**Pressure and the volume per atom of Nb2Mo2CN3 (P3m1)**

The aim of this series of runs is to find the pressure at which the volume per atom of Nb2Mo2CN3 (P3m1) reaches 10.21 Å³, within 0.01 Å³. Each run is a PBEsol calculation in Quantum ESPRESSO 7.5. Calculations in this data set can be run only at 0, 1.5, 3, 4.5 and 6 GPa, and no intermediate settings are available.

A first calculation at 0 GPa returns 10.38 Å³. The result up to here was too high. Given that pressure lowers the volume per atom, the appropriate next setting was 3 GPa, and it gave 10.29 Å³. According to a linear estimate based on the last two runs, the target is reached at about 5.7 GPa. The nearest available setting is 6 GPa, where the result is 10.21 Å³. As this lies within the tolerance of the target, the search ended at this point.